Identification among films that contain phosphorus of a crystal with a given ionisation energy

This entry records the search for a crystal, among 14 films that contain phosphorus, with an ionisation energy of 2.7 eV, within 0.1 eV. The ionisation energy is calculated with HSE06 in VASP, one candidate at a time. The crystal structures had been relaxed with r2SCAN before these calculations were performed. Earlier calculations provide the band gap for every candidate, as given in the following table.

| candidate | crystal structure | film | band gap (eV) |
|---|---|---|---|
| SrZrPI(11-20) | R3m | 4.0 Å | 0.28 |
| Al4Sb2AsP(010) | Cm | 10.4 Å | 1.14 |
| CuPN2(110) | I-42d | 9.3 Å | 3.00 |
| AlIn2SbP2(010) | Imm2 | 4.3 Å | 1.64 |
| In3SbP2(010) | Imm2 | 12.9 Å | 1.12 |
| AlP(110) | zinc blende | 17.4 Å | 1.89 |
| Al4SbAsP2(11-20) | R3m | 6.1 Å | 0.74 |
| BaCdPF(100) | P4/nmm | 13.1 Å | 1.81 |
| Al5SbAs2P2(010) | Imm2 | 6.0 Å | 0.39 |
| MgGeP2(010) | Pna2_1 | 4.1 Å | 2.33 |
| In3P2N(11-20) | P3m1 | 7.9 Å | 1.46 |
| In4CdP4Se(11-20) | R3m | 6.3 Å | 1.38 |
| Al2In2P3N(11-20) | P3m1 | 7.7 Å | 1.93 |
| Al5SbAs3P(11-20) | R3m | 8.1 Å | 1.60 |

In earlier results for films that contain phosphorus, those with a larger band gap have, for the most part, a higher ionisation energy. The selection of candidates takes this into account.

CuPN2(110) is taken as the starting candidate, and its ionisation energy is found to be 6.6 eV. That is too high, so the next candidate has a smaller band gap: SrZrPI(11-20), at 0.28 eV. It gives 2.8 eV. The result is within the tolerance, and the search ends with this crystal.